Problem: which of 9 films that contain oxygen has an electron affinity of 2.14 eV, within 0.20 eV? The electron affinity is calculated with PBEsol in SIESTA 5.4.2, one candidate at a time. The crystal structures had been relaxed with PBE beforehand.

The table gives the band gap of the candidates, taken from earlier calculations.

| candidate | crystal structure | film | band gap (eV) |
|---|---|---|---|
| In2O3(010) | Pbcn | 8.4 Å | 0.240 |
| KSbO3(11-20) | R-3 | 8.2 Å | 2.092 |
| RbLuSO(11-20) | R3m | 3.7 Å | 2.977 |
| KBrO3(11-20) | R3m | 18.1 Å | 3.959 |
| ZrHfO4(100) | Pmmn | 5.4 Å | 2.600 |
| Sr2TiSnO6(100) | I4/m | 5.6 Å | 2.996 |
| ZnSnO3(100) | C2/m | 19.0 Å | 0.409 |
| Sr2ZrTiO6(100) | I4/m | 5.7 Å | 3.488 |
| Ta2O5(010) | Pmmn | 6.6 Å | 1.703 |

Earlier results for films that contain oxygen show that those with a larger band gap mostly have a smaller electron affinity. This guides the choice of the next candidate.

First candidate: Sr2ZrTiO6(100), with 1.57 eV. The last result is too low, so the next candidate has a smaller band gap: RbLuSO(11-20), with 2.977 eV. It gives 1.60 eV. Too low. Next is a crystal with a smaller band gap, namely ZrHfO4(100) (2.600 eV), which gives 2.12 eV. The result is within the tolerance, so this is the crystal that was looked for.